Using the thickness of a film with (10-10) faces to reach a given mean nearest-neighbour distance for Ni (hcp)

At what thickness of a film with (10-10) faces does the mean nearest-neighbour distance of Ni (hcp) reach 2.460 Å, to within 0.002 Å? We answer this with calculations using MEAM in LAMMPS 22 Jul 2025. The set of available settings is limited to 4.2, 8.5, 12.7 and 16.9 Å.

The first run, at 16.9 Å, gives 2.466 Å. At the extreme setting the value is too high. With no setting further out to try, the search has to continue on the opposite side, and 12.7 Å is the next candidate. Its result is 2.460 Å. This is within the tolerance, so the search stops here.